Using VASP with r2SCAN+D3(BJ), we search for the pressure at which the mean nearest-neighbour distance of Ga2In2Se3S (P3m1) equals 2.4997 Å, allowing 0.0010 Å. Runs can be performed at 0, 0.5, 1 and 2 GPa, but not at any intermediate setting.

Starting at 1 GPa, we obtain 2.5091 Å. The value we have is too high, and pressure usually brings the atoms closer together. This places the next run at 2 GPa, which returns 2.4999 Å. This is within the tolerance, so the search ends here after two runs.